Calculations with CHGNet 0.3.0 in the chgnet package were used to find the biaxial strain in the (001) plane at which LaAs (rock salt) has a volume per atom of 28.80 Å³, within 0.04 Å³. Only the settings -3.6, -2.4, -1.2 and 0 % can be computed.

At 0 %, the first calculation gave 28.95 Å³. So far the result is too high. It is known that stretching a crystal usually gives it more volume. The search therefore moves to -2.4 %. There the value is 28.54 Å³.

A straight line through the last two runs reaches the target at about -0.9 %. The nearest available setting is -1.2 %, which gave 28.77 Å³. This lies within the tolerance of the target value. No further runs are needed.